**Matching a required mean nearest-neighbour distance within a set of crystals of four elements**

The task: among 10 crystals of four elements, find one with a mean nearest-neighbour distance of 2.404 Å, give or take 0.030 Å. Each candidate is calculated separately with r2SCAN, using VASP 6.6.1. Each candidate's mean atomic mass is known in advance and listed here.

| candidate | mean atomic mass (u) |
|---|---|
| AlGa5In2As8 (Cm) | 75.29 |
| Ti3V3Al2C4 (P3m1) | 33.20 |
| TaNb2VO10 (Amm2) | 41.26 |
| GaPbBiTe4 (I-4m2) | 142.33 |
| RbKCd2F6 (Fm-3m) | 46.34 |
| CoNiAu2Sn4 (C2/m) | 123.30 |
| Zn3Cd2TeS4 (R3m) | 67.68 |
| HfNbSi2O8 (P2) | 37.96 |
| NiCu2SnS4 (I-4) | 54.09 |
| Zr2HfTiO8 (C222) | 44.73 |

Earlier results for crystals of four elements show that those with a higher mean atomic mass mostly have a larger mean nearest-neighbour distance. We use this to guide the choice. Starting with AlGa5In2As8, we get 2.471 Å. Too high a result points to a lower mean atomic mass, and Zn3Cd2TeS4, at 67.68 u, is calculated next, yielding 2.415 Å. That matches the target of 2.404 Å, so the search ends with this crystal.